Searching crystals of space group P-6m2 for a chosen Debye temperature

Which of 10 crystals of space group P-6m2 has a Debye temperature of 478.01 K, within 20.00 K? To answer this, we calculate the Debye temperature with r2SCAN in the unnamed plane-wave code, one candidate at a time. The mean atomic mass is already known for every candidate and is listed in the table below.

```
candidate   mean atomic mass (u)
ScAlIn2O6                  39.76
Mo2SiP                     62.74
RbGe2AsBr2                 77.58
RbPb2AsBr2                122.43
ZrMoN2                     53.80
Ni3Cu3Sn2                  75.52
RbSn2AsBr2                 92.94
Al2InCuO4                  37.04
NbCo6Mo                    67.81
Al3Cd                      48.34
```

Since earlier results for crystals of space group P-6m2 show that a higher mean atomic mass mostly goes with a lower Debye temperature, we can use the mean atomic mass to guide the choice. We begin with ZrMoN2. Its Debye temperature comes out as 627.66 K. Too high. Ni3Cu3Sn2, with a higher mean atomic mass of 75.52 u, comes next. It yields 346.14 K. A linear estimate from the two most recent results suggests a mean atomic mass of roughly 65.35 u. The closest candidate left is NbCo6Mo, at 67.81 u, which yields 556.47 K. After three runs, it is worth taking stock. The rule behind the search, together with the values computed so far, places the wanted mean atomic mass between 67.81 u and 75.52 u. None of the candidates left to try has a value in that interval, so the search stops at this point. Of the crystals computed, NbCo6Mo came closest, at 556.47 K.